Using PBEsol in VASP 6.6.1, we search for the biaxial strain in the (111) plane at which the lattice thermal conductivity at 300 K of Mg3NF3 (Pm-3m) lies within 0.30 W/(m K) of 12.90 W/(m K). In this exercise the calculations can be carried out only at the settings -1.2, 0, +1.2 and +2.4 %, so the answer must be chosen from among these values.

We begin at 0 % and obtain 17.76 W/(m K).

That lies too high, but with only one result we cannot yet tell which way to move. A second run at -1.2 % gives 18.54 W/(m K).

That moved away from the target, so the next run is at +1.2 %, on the opposite side, and yields 15.44 W/(m K).

The straight line through the two latest runs meets the target at about +3.2 %. Taking the nearest available setting, +2.4 %, we find 12.93 W/(m K).

The result is within the tolerance of the target, so we stop here, having made four runs.

The runs discussed so far are gathered here, listed in the order in which they were performed.

```
strain (%)  lattice thermal conductivity at 300 K (W/(m K))
0                                                     17.76
-1.2                                                  18.54
1.2                                                   15.44
2.4                                                   12.93
```